### In-plane stress of TiWO5 (Amm2) as a function of biaxial strain in the (001) plane

This part of the data set records a search for the biaxial strain in the (001) plane that brings the in-plane stress of TiWO5 (Amm2) to -6.672 GPa, to within 1.000 GPa, using calculations with vdW-DF-C09 in SIESTA 5.4.2. The settings available for runs are -2.4, -1.2, +1.2 and +2.4 %, and each run uses exactly one of them.

A first calculation at +1.2 % returns 6.526 GPa. The result up to here was too high. Given that more stretching needs more tensile stress, the appropriate next setting was -2.4 %, and it gave -12.486 GPa. Drawing a straight line through the two most recent results puts the target at about -1.3 %. The closest setting that can be used is -1.2 %, which gives -6.819 GPa. This is within the tolerance of the target, so the search ended here after three runs.